The aim of this search is to find which of 15 films with (11-20) faces has a surface energy of 1.16 J/m², within 0.09 J/m². The surface energy is calculated with PET-OMat-S in UPET 0.3.1 for one candidate at a time.

For each candidate, the mean nearest-neighbour distance is already known from earlier calculations. These values are listed below.

| candidate | crystal structure | film | mean nearest-neighbour distance (Å) |
|---|---|---|---|
| CdPb4Te4S(11-20) | R3m | 6.6 Å | 2.884 |
| KScTeS(11-20) | R3m | 4.1 Å | 2.727 |
| MoC(11-20) | WC type | 8.7 Å | 2.120 |
| CoAg(11-20) | R-3m | 4.1 Å | 2.504 |
| GaAlP2(11-20) | R3m | 11.6 Å | 2.359 |
| Li2ICl(11-20) | R-3m | 10.0 Å | 2.542 |
| Al3Ga2SbAs4(11-20) | R3m | 8.2 Å | 2.484 |
| CrSb(11-20) | NiAs type | 8.0 Å | 2.677 |
| MgO(11-20) | wurtzite | 6.6 Å | 1.938 |
| Ni6Pt(11-20) | R-3m | 5.1 Å | 2.419 |
| AlIn2As3(11-20) | P3m1 | 8.4 Å | 2.561 |
| Al2AsP(11-20) | R3m | 9.9 Å | 2.382 |
| AlGaSbAs(11-20) | R3m | 6.3 Å | 2.524 |
| Ti3NbAl2C2(11-20) | P3m1 | 4.6 Å | 2.216 |
| CoCu(11-20) | WC type | 7.5 Å | 2.385 |

The choice was guided by a trend seen in earlier results for films with (11-20) faces, namely that a larger mean nearest-neighbour distance mostly comes with a lower surface energy.

As a starting point, Li2ICl(11-20) is calculated, giving a surface energy of 0.14 J/m².

This is too low, so a crystal with a smaller mean nearest-neighbour distance is tried next: Ti3NbAl2C2(11-20), whose mean nearest-neighbour distance is 2.216 Å. It gives 2.37 J/m².

A straight line through the last two results puts the target at a mean nearest-neighbour distance of about 2.393 Å. Of the remaining candidates, CoCu(11-20) comes nearest, with 2.385 Å, and it gives 1.96 J/m².

The value exceeds the target, and the search therefore moves to a larger mean nearest-neighbour distance. For CoAg(11-20), with a mean nearest-neighbour distance of 2.504 Å, the result is 1.21 J/m².

Since this lies within the tolerance, the crystal in question is the one sought, and the search stops after four runs.